Which of the crystals of two elements has the wanted elastic constant C44?

Out of 15 crystals of two elements, which one has an elastic constant C44 of 179 GPa (within 7 GPa)? To find out, we calculated the elastic constant C44 for the candidates one after the other, using PBEsol+D3 in SIESTA.

The table below lists the mean nearest-neighbour distance of each candidate, taken from earlier calculations.

```
candidate    structure  mean nearest-neighbour distance (Å)
AlN        zinc blende                               1.8918
InTe          P6_3/mmc                               2.8019
ZnS           wurtzite                               2.2993
MgBr2        CdI2 type                               2.6750
Na2O             Pn-3m                               2.1540
ZnS        zinc blende                               2.3165
InSe          P6_3/mmc                               2.6578
InSb       zinc blende                               2.8191
AlN          rock salt                               2.0203
MgCl2        CdI2 type                               2.5068
AlP        zinc blende                               2.3687
GaN        zinc blende                               1.9468
ZnTe          wurtzite                               2.6046
BP         zinc blende                               1.9651
CdO        zinc blende                               2.1924
```

Previous results for crystals of two elements suggest that the mean nearest-neighbour distance and the elastic constant C44 tend to move in opposite directions: a larger mean nearest-neighbour distance mostly means a lower elastic constant C44. We let this guide our choice.

For MgCl2, our first candidate, we get an elastic constant C44 of 8 GPa. The value is below the target, so we picked AlN (zinc blende), which has a smaller mean nearest-neighbour distance (1.8918 Å). Its result is 179 GPa. That does it. AlN (zinc blende) comes out at 179 GPa, and we reached the target of 179 GPa in two runs.